We sought the strain along [001] under uniaxial stress at which the volume per atom of Ca2CdGe (Fmmm) reached 27.07 Å³ to within 0.03 Å³, using revPBE calculations in SIESTA. Runs were possible only at -1, 0, +1 and +2 %.

At -1 %, the first result was 26.58 Å³.

+1 % came next and gave 26.92 Å³. It was chosen because the value had been too low and stretching a crystal usually gives it more volume.

A straight line through the last two runs reached the target at about +1.9 %. The nearest available setting was +2 %, which gave 27.08 Å³.

The value was within the tolerance, which ended the search.